For RbZn4As3 (P4/mmm), the biaxial strain in the (001) plane is sought at which the strain normal to the plane comes to 1.1 % (within 0.1 %). Calculations with r2SCAN in the unnamed plane-wave code were used for this. It should be kept in mind that calculations are possible at -1.5, -0.75, +0.75 and +1.5 % and at no other settings.

A first calculation was made at +1.5 %, giving -1.0 %.

The value so far is too low. Since a crystal that is stretched in a plane usually gets thinner across it, the next run uses +0.75 %, which gives -0.5 %.

A linear estimate from the last two runs puts the target at about -1.65 %. The closest setting available, -1.5 %, was used and gives 1.0 %.

That lies within the tolerance, and no further runs were needed.